The task is to find the share of Br replaced by Cl at which Sr2IBr3 (P-6m2) has a formation energy of -2.292 eV/atom, to within 0.010 eV/atom. Each run uses r2SCAN in GPAW. Runs can only be done at 0, 33.3, 66.7 and 100 %. Nothing in between is available.

The first run, at 100 %, gives -2.432 eV/atom. Run 1 was at an end of the available range. The value was too low. The search continues on the one remaining side. Setting 66.7 % gives -2.366 eV/atom. Joining the last two results by a straight line gives about 29 % for the target. At 33.3 %, the nearest setting, the result is -2.290 eV/atom. After three runs, the setting 33.3 % gives -2.290 eV/atom and meets the target.